Matching a target electronic permittivity among crystals that contain oxygen

The search covers 11 crystals that contain oxygen. The goal is an electronic permittivity of 3.95, within 0.10. Each candidate is calculated in turn with EV93 in VASP. All calculations start from structures relaxed with r2SCAN. Earlier calculations give the band gap for each candidate. They are listed below.

| candidate | structure | band gap (eV) |
|---|---|---|
| BaO | rock salt | 2.48 |
| MgGa2O4 | R3m | 3.03 |
| LiLaO2 | P6_3/mmc | 3.78 |
| MgAl2O4 | R3m | 5.11 |
| Mg2AlGa3O8 | Cm | 3.32 |
| CuAgBi2O4 | P-6m2 | 0.80 |
| WSe3O12 | R-3 | 1.33 |
| La2CdSiO6 | R-3 | 4.02 |
| ZnSnO3 | R3c | 1.73 |
| La2MgSiO6 | R-3 | 4.15 |
| LaAgO2 | P6_3/mmc | 3.29 |

Among crystals that contain oxygen, those with a larger band gap mostly have a lower electronic permittivity. Earlier results show this. The search uses it. The first calculation, for Mg2AlGa3O8, gives 3.45. The result lies below the target. Next is MgGa2O4, with a smaller band gap of 3.03 eV. It gives 3.60. Joining the last two results with a straight line gives a target band gap of about 2.35 eV. Next is BaO, the closest left at 2.48 eV. It gives 4.01. This is the crystal that was sought. The search ends.